### Finding the biaxial strain in the (0001) plane at which Zn2CdHgS4 (P3m1) reaches a target mean nearest-neighbour distance

We want the biaxial strain in the (0001) plane at which Zn2CdHgS4 (P3m1) has a mean nearest-neighbour distance of 2.3667 Å. A tolerance of 0.0010 Å is allowed. The runs use PBEsol in VASP. The setting is limited to a fixed set. It can take -1.2, 0, +1.2 and +2.4 %, and nothing in between.

Starting at 0 % gives 2.3765 Å. The value so far is too high. Since stretching a crystal usually moves its atoms apart, the next setting is −1.2 %. It gives 2.3671 Å. This is within the tolerance. The search ends after two runs.